Which value of the share of Mo replaced by Ta gives MoN (WC type) the required density

In this exercise we ask at which share of Mo replaced by Ta the density of MoN (WC type) reaches 15.21 g/cm³, within 0.30 g/cm³. We answer it with PBEsol calculations in VASP. For this exercise, a calculation can be done at 0, 33.3, 66.7 and 100 %, but not in between or beyond these values.

At 66.7 %, the first calculation gives 13.29 g/cm³.

We are below the target and need a second point to find the direction. At 33.3 %, the result is 11.29 g/cm³.

The last two runs define a straight line that meets the target at around 99 %. At 100 %, the closest setting, we get 15.19 g/cm³.

We are within the tolerance now, and the search stops.